Matching a desired longitudinal speed of sound within a set of crystals of space group P-3m1

Our question is which of 16 crystals of space group P-3m1 has a longitudinal speed of sound equal to 6.112 km/s, within a tolerance of 0.200 km/s. We answer it by calculating one candidate at a time, with r2SCAN in the unnamed code.

We start from earlier calculations, which provide the volume per atom of each candidate. The following table summarizes them.

```
candidate     volume per atom (Å³)
BaSr2MgGe2O8                  13.9
InAuPd2                       17.3
HfTi2C3                       10.9
BaCaLi2Bi2                    29.5
Y2S3                          23.5
ZrTiC2                        11.6
Ba2SrF6                       18.6
Cd3SeS2                       21.2
AlAg                          16.5
ZnNiSn2                       19.0
PdPtSn2                       20.2
Mg3Bi2                        27.9
HfNb2CN2                      11.3
Eu3Te2S                       31.7
SnPb2S3                       26.0
ScInCu2O4                     13.2
```

For crystals of space group P-3m1, earlier results suggest a simple rule: where the volume per atom is larger, the longitudinal speed of sound is mostly lower. We let this rule guide the search.

To begin with, we calculate Mg3Bi2 and find a longitudinal speed of sound of 3.297 km/s. This is too low, so we next choose a crystal with a smaller volume per atom: InAuPd2, whose volume per atom is 17.3 Å³. It gives 3.564 km/s. The result lies below the target. We therefore turn to HfTi2C3, which has a smaller volume per atom of 10.9 Å³, and obtain 8.006 km/s. From a straight line through the last two results we estimate a volume per atom of about 13.6 Å³. The best match among the remaining crystals is BaSr2MgGe2O8 (13.9 Å³), for which we find 5.921 km/s. This is the crystal we were looking for, and the search ends here after four runs.